### Screening crystals of four elements for a crystal with a given effective hole mass

The question here is which of 11 crystals of four elements has an effective hole mass of 0.34 mₑ, within 0.08 mₑ. The effective hole mass is calculated with PBE in Quantum ESPRESSO, one candidate at a time. Earlier calculations provide the minimum direct gap of each candidate, and we list these values here.

| candidate | minimum direct gap (eV) |
|---|---|
| Sr2CaTi2O7 (I4mm) | 2.20 |
| La4Se3S2O2 (Amm2) | 0.97 |
| CsPbIF2 (P4/mmm) | 2.19 |
| Sc4Al2GaN7 (I4mm) | 0.35 |
| Sc3AlGa2N6 (Cm) | 2.42 |
| RbZr2InO6 (I-42m) | 1.72 |
| Ba3SrNb2O9 (P6_3/mmc) | 3.42 |
| LuScAl2O6 (R3) | 4.79 |
| TiTl2CdTe4 (I-42m) | 1.07 |
| Sc2GaInN4 (P3m1) | 1.34 |
| CaZnCdTe3 (P3m1) | 0.85 |

Earlier results help here. Among crystals of four elements, those whose minimum direct gap is larger mostly have an effective hole mass that is larger, and this guides the choice. The search opens with Ba3SrNb2O9, whose effective hole mass is 2.36 mₑ. The value lies above the target, so the next candidate should have a smaller minimum direct gap. We choose Sc4Al2GaN7 (0.35 eV) and obtain 0.36 mₑ. This crystal is the one we were looking for, found after two runs.